The task is to find the biaxial strain in the (0001) plane at which CuPt (R-3m) has a Drude plasma energy of 6.86 eV, to within 0.02 eV. The Drude plasma energy is calculated with PBEsol in VASP. Keep in mind that the crystal can be computed at 0, +1, +2 and +3 % only.

We start at 0 %. The result is 7.02 eV. Next comes +1 %, which gives 6.85 eV. It is chosen because the first run, made at the extreme setting, gave a value that was too high, so only settings on the opposite side are left to try. This is within the tolerance of the target, so the search ends here.